The aim is to find, among 10 crystals of space group Pc, one with a minimum direct gap of 4.051 eV to within 0.200 eV. Each candidate is calculated in turn with r2SCAN in VASP. The crystal structures had been relaxed with PBEsol before these calculations. For every candidate, the mean atomic mass is known beforehand and given below.

| candidate | mean atomic mass (u) |
|---|---|
| ZrTiO4 | 33.8 |
| Na2AlGaO4 | 25.8 |
| HgPdP4 | 71.8 |
| AlGaCu2O4 | 36.0 |
| HfGeO4 | 52.5 |
| BaHg2Si2S7 | 68.3 |
| ZrHfSe4 | 97.6 |
| BaHg2Si2Te7 | 124.0 |
| Al3InO6 | 29.2 |
| ZrGeO4 | 38.0 |

Candidates are chosen using a trend seen in earlier results for crystals of space group Pc. Those with a higher mean atomic mass mostly show a smaller minimum direct gap. The calculation for BaHg2Si2Te7, the first candidate, yields a minimum direct gap of 0.218 eV. Too low. The next choice is ZrGeO4, whose mean atomic mass of 38.0 u is lower, and its result is 4.185 eV. This is within the tolerance, so this crystal is the one sought.